## The mean nearest-neighbour distance of HfSnPb2O6 (I4/m) as a function of biaxial strain in the (100) plane

Our task is to find the biaxial strain in the (100) plane that brings the mean nearest-neighbour distance of HfSnPb2O6 (I4/m) to 2.187 Å, within 0.001 Å. Each trial is a calculation with PBEsol, run in VASP. Not every setting can be computed. The runs are limited to -1.6, -0.8, 0, +0.8 and +1.6 %.

We start at 0 %. The result is 2.176 Å. Here the result is too low. Since stretching a crystal usually moves its atoms apart, we can tell where to look rather than guess. The next run uses +1.6 %, and it yields 2.187 Å. This is within the tolerance of the target, so the search ends after two runs.